**Screening crystals that contain potassium by formation energy**

Which of 14 crystals that contain potassium has a formation energy of -0.89 eV/atom, within 0.06 eV/atom? To answer this, we calculated the formation energy of the candidates one at a time, with SevenNet-0 in SevenNet. The mean nearest-neighbour distance of each candidate is known from earlier calculations and is listed in the table below.

```
candidate      structure  mean nearest-neighbour distance (Å)
K2InAuI6          P4/mmm                                3.129
K2GaCuCl6          Fm-3m                                2.651
CsKHfH6O6             R3                                1.315
KHF2                R-3m                                1.535
KCNO                 R3m                                1.615
KSrZrBiO6          F-43m                                2.274
K3LaCl6            Fm-3m                                3.047
K2Li2Ta3NbO12         R3                                2.021
K2ReI6             Fm-3m                                3.028
RbKAl2Br8           Cmmm                                2.731
ThKCuS3             Cmcm                                2.576
KAlTe2              P3m1                                2.775
K2La2SiC3O12          Pm                                1.618
K2InTlSe2O2         Pmm2                                2.422
```

Since earlier work on crystals that contain potassium found that a larger mean nearest-neighbour distance usually accompanies a higher formation energy, the candidates were chosen with this in mind.

A first calculation, for ThKCuS3, yielded a formation energy of -1.48 eV/atom.

With the value below the target, we moved to K2InAuI6, whose mean nearest-neighbour distance of 3.129 Å is larger, and found -0.86 eV/atom.

This is the crystal that was sought, so the search ended here after two runs.